## A crystal with a given band gap among crystals of space group R-3m that contain chlorine

We look among 8 crystals of space group R-3m that contain chlorine for a band gap of 0.85 eV within 0.09 eV, calculating one candidate after another with LDA in FLEUR. Each structure was first relaxed with PBEsol.

The table gives the known mean atomic mass for every candidate.

| candidate | mean atomic mass (u) |
|---|---|
| BaHgCl2F2 | 74 |
| Ba2NCl | 81 |
| BaCdCl2F2 | 60 |
| BaZnCl2F2 | 52 |
| Ag4AsCl | 90 |
| Cs2LiGaCl6 | 56 |
| Tl2BrCl | 131 |
| Sr2NCl | 56 |

Earlier results for crystals of space group R-3m that contain chlorine show that those with a higher mean atomic mass mostly have a smaller band gap. This guides the choice.

1. The first run, for BaHgCl2F2, gives 2.28 eV.
2. Above the target, so a higher mean atomic mass is needed: Ag4AsCl, at 90 u, gives 0.00 eV.
3. By a straight line through the last two results, the target lies at a mean atomic mass of about 84 u, so Ba2NCl (81 u) is next: 0.86 eV.

This crystal is therefore the answer, found after three runs.